Out of 13 crystals of three elements, we want one whose maximum zone-centre phonon frequency without LO shift comes to 301.7 cm⁻¹, with a tolerance of 30.0 cm⁻¹. The maximum zone-centre phonon frequency without LO shift is computed with r2SCAN in the unnamed code, one candidate after another. The table below lists the mean atomic mass of each candidate, which is already known.

```
candidate,structure,mean atomic mass (u)
TaAlCu2,P4mm,84
CuAuSn2,P-3m1,124
TaNbC,P3m1,95
ScAlN2,C2/m,25
In4SbP3,Cm,84
NaAuO,Cmme,79
PdPtSi2,P2_1/m,89
Ta2VN3,P-6m2,76
AlCuS2,P6_3/mmc,39
WTeO6,R-3,51
Si3Ge9Sn4,P3m1,76
MgHfN2,I4_1/amd,58
Si5GeN8,I-4,23
```

We can use a trend from earlier results here. For crystals of three elements, those with a higher mean atomic mass mostly have a lower maximum zone-centre phonon frequency without LO shift.

First we calculate Si3Ge9Sn4 and get 384.6 cm⁻¹.

Too high. We pick TaAlCu2, whose mean atomic mass is higher at 84 u, and obtain 321.8 cm⁻¹.

This is the one we were looking for, found after two runs.